The question here is at which pressure the band gap of Si3Ge3N8 (Cc) reaches 3.89 eV, within 0.03 eV. We answer it with LDA calculations in GPAW 26.7.0. The crystal structures had been relaxed with r2SCAN before these calculations. The choice is limited to 0, 5, 10 and 20 GPa. Runs at other settings are not possible.

A first run at 0 GPa yields 3.50 eV. Since the first run, at the very edge of the range, fell short of the target, the search could only move one way. The run at 10 GPa followed and returned 3.91 eV. This is within the tolerance, so the search ends here.